**Tuning the minimum direct gap of Cd8Te6SeS (Pmm2) by biaxial strain in the (100) plane**

This search looks for the biaxial strain in the (100) plane at which Cd8Te6SeS (Pmm2) has a minimum direct gap of 0.60 eV, within 0.01 eV. Each run uses PBE in SIESTA. Runs are available only at -1, -0.5, 0, +0.5 and +1 %.

The first run, at 0 %, gives 0.55 eV.

The value is below the target. The direction is not yet known. A second run at −0.5 % gives 0.60 eV. This is within the tolerance of the target, so the search stops.